Finding the biaxial strain in the (0001) plane that gives SnSeS (P-3m1) a wanted volume per atom

For SnSeS (P-3m1), we look for the biaxial strain in the (0001) plane that brings the volume per atom to 24.43 Å³, within 0.02 Å³. Each setting is calculated with PET-MAD-S 1.6+D3(BJ), using UPET 0.3.1. Only the following settings can be run: 0, +0.5, +1 and +1.5 %.

We start at +0.5 % and obtain 24.58 Å³.

The value so far is too high. Since stretching a crystal usually gives it more volume, the next setting should lie on the side that corrects this, so the next run uses 0 %. It gives 24.43 Å³. The result falls within the tolerance. No further runs are needed.